Finding a target Debye temperature among crystals that contain zinc

The goal is a Debye temperature of 400 K, with a tolerance of 20 K. We go through 11 crystals that contain zinc one at a time and calculate the Debye temperature with r2SCAN+rVV10 in the unnamed code. From earlier calculations, the volume per atom of every candidate is already known:

```
candidate        structure  volume per atom (Å³)
ZnHgSeS               P3m1                  23.9
MgZnCd2O4             Amm2                  14.4
MgZnGe2O6               R3                   9.7
Zn3Hg3TeSe3S2         P31m                  25.3
ZnO            zinc blende                  11.7
ZnBe3O4              I-42m                   7.9
MgZnCd2S2O2           Amm2                  18.7
MgHf2ZnO6               R3                  11.4
ZnO               P4_2/mnm                  12.2
ZnO               wurtzite                  11.7
Zn2TeSe               P3m1                  25.3
```

The search draws on earlier results for crystals that contain zinc, which show that a larger volume per atom mostly comes with a lower Debye temperature.

For the first candidate, MgHf2ZnO6, the calculation yields a Debye temperature of 436 K. Since the value is too high, the next choice is ZnO (P4_2/mnm), with a larger volume per atom of 12.2 Å³. The calculation returns 355 K. The result lies below the target. We move to a smaller volume per atom and take ZnO (zinc blende) (11.7 Å³), which yields 386 K. That identifies the crystal in question, which ends the search after three runs.